Among 10 crystals that contain scandium, find one with a formation energy of −3.28 eV/atom to within 0.09 eV/atom. Each candidate needs its own MACE-MPA-0 calculation in MACE 0.3.16. Below is the volume per atom for each candidate. These values come from earlier calculations.

```
candidate	volume per atom (Å³)
ScPbSe2I (I-4m2)	35.7
Sc2PtIr (P4/mmm)	17.3
ScAlN2 (Fd-3m)	10.0
ScAuGe (half-Heusler)	20.6
SrSc2HfO6 (R32)	12.9
ScPb2AsO6 (Fm-3m)	12.7
Sc2Ti2S7 (C2/m)	24.0
ScAlCu2O4 (P-6m2)	11.7
ScAlO3 (R-3c)	9.6
LiScO2 (P4_12_12)	13.3
```

Earlier work on crystals that contain scandium helps here. In those crystals, the formation energy mostly rises as the volume per atom rises. So we pick candidates accordingly.

1. ScPb2AsO6 comes first. Its formation energy is −1.91 eV/atom.
2. Too high. The next candidate should have a smaller volume per atom. We take ScAlO3 (9.6 Å³), which gives −3.32 eV/atom.

This crystal meets the target of −3.28 eV/atom. The search is complete.